**Search of crystals that contain aluminium for a wanted shear modulus**

It was to be found which of 15 crystals that contain aluminium reaches a shear modulus of 54.4 GPa, within 6.0 GPa. For this, the candidates were calculated one at a time with PET-MAD-S 1.6, using UPET.

The formation energy of each candidate is known from earlier calculations and is listed below.

\begin{tabular}{lrr}
\hline
candidate & structure & formation energy (eV/atom) \\
\hline
Al6SbAs3N2 & P3m1 & -0.4285 \\
Sc3Al2N5 & Immm & -1.8602 \\
AlGa3Sb2P2 & Amm2 & -0.3292 \\
Al3In2Sb2As3 & Cm & -0.3756 \\
Al2GaAs3 & P3m1 & -0.5582 \\
Sc3AlN4 & Pm-3m & -1.9260 \\
YAl2InN4 & P2/m & -1.0594 \\
AlGa2BAs4 & Pm & -0.2916 \\
AlGa7SbAs5P2 & Pm & -0.4363 \\
Ta6AlSiB4 & C2/m & -0.5518 \\
Al5Ga3As4N4 & Cm & -0.2871 \\
AlB4N5 & R3m & -1.1658 \\
Al4GaN5 & R-3m & -1.2251 \\
AlGa3SbP3 & Amm2 & -0.4016 \\
Al5As4P & Imm2 & -0.6361 \\
\hline
\end{tabular}

The candidates were chosen with the help of earlier results for crystals that contain aluminium, in which a higher formation energy mostly goes together with a lower shear modulus.

1. For AlB4N5, the first candidate, the shear modulus came out as 241.2 GPa.
2. Too high a result was obtained, and the next candidate, AlGa2BAs4, was picked for its higher formation energy of −0.2916 eV/atom. Its result is 53.5 GPa.

This agrees with the target of 54.4 GPa within the tolerance, and the search was concluded with this crystal. In total, two runs were made.